A target band gap among films that contain indium

Target: a band gap of 1.095 eV, within 0.050 eV, among 13 films that contain indium. Candidates were calculated one by one with PBEsol in GPAW 26.7.0. The mean nearest-neighbour distance of each candidate is already known from earlier calculations:

| candidate | crystal structure | film | mean nearest-neighbour distance (Å) |
|---|---|---|---|
| InP(110) | zinc blende | 12.5 Å | 2.5234 |
| Y4InN5(010) | Immm | 4.8 Å | 2.2662 |
| In3SbP2(010) | Imm2 | 19.4 Å | 2.5807 |
| ScInCu2(110) | Heusler | 8.9 Å | 2.7015 |
| InAgAu(110) | half-Heusler | 4.5 Å | 2.7591 |
| InCuTe2(110) | I-42d | 8.7 Å | 2.5749 |
| InMo3Te3(0001) | P6_3/m | 6.8 Å | 2.7483 |
| GaInTe5(100) | I-4 | 11.9 Å | 2.6926 |
| NaInSe2(11-20) | R-3m | 5.9 Å | 2.6833 |
| InAuSb2(11-20) | P3m1 | 4.3 Å | 2.6615 |
| GaInSb2(11-20) | P3m1 | 11.1 Å | 2.6808 |
| Al2InP3(100) | I-4m2 | 7.9 Å | 2.3769 |
| Al3InAs4(100) | I4/mmm | 13.4 Å | 2.5950 |

The choice is guided by earlier results for films that contain indium: in these, a larger mean nearest-neighbour distance usually comes with a smaller band gap.

1. Starting with ScInCu2(110), we obtain 0.000 eV.
2. The result is below the target, so we moved to Al2InP3(100), whose mean nearest-neighbour distance is smaller at 2.3769 Å. It gives 1.181 eV.
3. Too high. A larger mean nearest-neighbour distance should help, so InP(110) (2.5234 Å) comes next, giving 1.072 eV.

This crystal matches the target of 1.095 eV, and the search stops.